## Matching a wanted band gap among crystals of space group R-3m

Using r2SCAN+D3(BJ)-ATM in the unnamed plane-wave code, we calculate the band gap of 11 crystals of space group R-3m one by one until one reaches 2.5 eV within 0.1 eV.

Known formation energy of the candidates, from earlier calculations:

| candidate | formation energy (eV/atom) |
|---|---|
| GaS | -0.8269 |
| AlGaCu2O4 | -1.9036 |
| In4C3 | 0.8396 |
| Ba2CuO2F | -2.5943 |
| Pd4Mo | -0.0288 |
| Ba3Ta2O8 | -3.2579 |
| Na3AuI4 | -1.2157 |
| Ti2CN | -1.5720 |
| ScBN2 | -0.4014 |
| Sc3AlN4 | -2.0074 |
| Zr4C3O | -1.5618 |

Earlier results for crystals of space group R-3m show that those with a higher formation energy mostly have a smaller band gap. This guides the choice.

We start with AlGaCu2O4. Its band gap comes out as 1.7 eV.

The result is below the target, so the next candidate has a lower formation energy. Ba2CuO2F, at -2.5943 eV/atom, gives 2.5 eV.

This crystal is therefore the one looked for. Search complete after two runs.